### Finding the pressure at which Ru (hcp) attains a target volume per atom

I searched for the pressure at which the calculated volume per atom of Ru (hcp) equals 12.967 Å³ within 0.020 Å³. All runs used PBEsol in the unnamed code. Only a fixed set of settings could be run, namely 0, 2.5, 5, 7.5 and 10 GPa.

The starting point was 0 GPa, where the value came out as 13.318 Å³.

It is known that pressure lowers the volume per atom. Because the current value was too high, this pointed to 5 GPa as the next setting, and the run there gave 13.134 Å³.

A linear estimate from the last two results puts the target near 9.5 GPa. I used the closest available setting, 10 GPa, which gave 12.963 Å³.

The result meets the target of 12.967 Å³ within the tolerance, which ended the search after three runs.